Calculations in VASP with PBEsol give the effective electron mass of one candidate at a time. The search covers 12 crystals of space group R-3m. The target is 0.594 mₑ, within 0.010 mₑ.

Earlier calculations give the minimum direct gap of each candidate. The table lists them.

| candidate | minimum direct gap (eV) |
|---|---|
| RbLuS2 | 2.9 |
| Ba2HgB2O6 | 1.6 |
| KLuS2 | 3.0 |
| Ba2SbCl | 0.8 |
| Ba2AuClO2 | 2.3 |
| Zr5SiN8 | 0.8 |
| CsYS2 | 2.5 |
| K2CaC2O6 | 4.4 |
| NaLuS2 | 3.1 |
| YGa4N5 | 0.7 |
| Ca2AsBr | 1.5 |
| Sc2InBN4 | 1.9 |

The choice is guided by earlier results. In crystals of space group R-3m, a larger minimum direct gap mostly comes with a larger effective electron mass.

The search begins with Ba2AuClO2. It gives 0.662 mₑ.

That is too high. So a crystal with a smaller minimum direct gap comes next: Sc2InBN4, whose minimum direct gap is 1.9 eV. It gives 0.591 mₑ.

Close enough. This is the crystal with a result near 0.594 mₑ, and no more candidates are needed.